Finding the biaxial strain in the (001) plane at which TaNbN (Cm) reaches a target density

At what biaxial strain in the (001) plane does TaNbN (Cm) reach a density of 11.501 g/cm³, within 0.030 g/cm³? Calculations with PBEsol in Quantum ESPRESSO can answer that, as follows. Of all the settings one might want, only 0, +1.5, +3 and +4.5 % can actually be computed.

The first run, at +1.5 %, gives 11.931 g/cm³.
So far the result is too high, and because stretching a crystal usually lowers its density, the search moves to +3 %. That run gives 11.725 g/cm³.
From a straight line through the two most recent results, the target should be at about +4.6 %. The run at +4.5 %, as close as possible to that, gives 11.520 g/cm³.
That counts as a match for the target, and the search is finished after three runs.